For Ba2LaTaO6 (C2/m), find the pressure that gives a volume per atom of 14.83 Å³, within 0.05 Å³. Method PBEsol, program unnamed. The settings are limited to 0, 2.5, 5 and 10 GPa.

Run 1, at 0 GPa, gives 15.84 Å³. The result so far is too high, and pressure lowers the volume per atom. 5 GPa is therefore next and gives 15.29 Å³. By a linear estimate the target lies at about 9.2 GPa. Next run at 10 GPa, the nearest setting: 14.82 Å³. This is within tolerance, and the search ends after three runs.